The aim is to identify one of 12 films that contain niobium with a work function of 4.42 eV, accurate to 0.05 eV, and r2SCAN calculations in VASP 6.6.1 are carried out candidate by candidate.

The table below lists the mean nearest-neighbour distance of each candidate, taken from earlier calculations.

```
candidate       crystal structure    film  mean nearest-neighbour distance (Å)
NbWSi2Ge2(100)               C2/m   8.1 Å                                 2.58
Nb2Mo3(110)                I4/mmm   9.0 Å                                 2.68
NbAlNi2(110)              Heusler   6.3 Å                                 2.49
Zr2NbCN2(010)                Imm2   9.1 Å                                 2.17
NbWMo(010)                   Fmm2   9.0 Å                                 2.72
NbAlRu2(110)              Heusler   6.5 Å                                 2.60
NbN(10-10)              NiAs type  12.8 Å                                 2.18
TaNbSe8(100)                 P422   5.9 Å                                 2.41
TiNbAl6(010)                 C2/m   7.6 Å                                 2.68
Ta2NbCN2(010)                Amm2  18.3 Å                                 2.07
Nb2VCN2(110)               I4/mmm   4.3 Å                                 2.10
Nb2MoSi6(001)                C222  13.1 Å                                 2.55
```

Among films that contain niobium, earlier results indicate that a larger mean nearest-neighbour distance mostly goes together with a larger work function, which served as a guide in selecting the next candidate.

The first calculation, for NbAlNi2(110), returns 4.32 eV. Because the last value is too low, Nb2MoSi6(001) is chosen next for its larger mean nearest-neighbour distance of 2.55 Å, yielding 3.87 eV. The value for Nb2MoSi6(001) departs from the target rather than approaching it, a reminder that the mean nearest-neighbour distance is not the only factor involved. Since the target is undershot, the next candidate is NbWMo(010), whose mean nearest-neighbour distance is larger at 2.72 Å, and it returns 4.58 eV. As the result exceeds the target, the search turns to a crystal with a smaller mean nearest-neighbour distance, namely Nb2Mo3(110) (2.68 Å), and obtains 4.44 eV. This value matches the target of 4.42 eV within the tolerance, so this crystal is the one sought.